The biaxial strain in the (001) plane is adjusted until the volume per atom of KMgF3 (cubic perovskite) lies within 0.020 Å³ of 13.007 Å³. Each run uses PET-OMAD-S as implemented in UPET 0.3.1. Only the settings 0, +0.8, +1.6 and +2.4 % are accessible in the calculations.

A first calculation is made at 0 %. It yields 12.719 Å³. It is known that stretching a crystal usually gives it more volume. With the current value too low, this fixes the side on which the next setting lies. The run at +1.6 % gave 13.015 Å³. This result lies within the tolerance, so the search ends here. Between the runs, the value 13.007 Å³ is crossed at about +1.557 %, according to interpolation.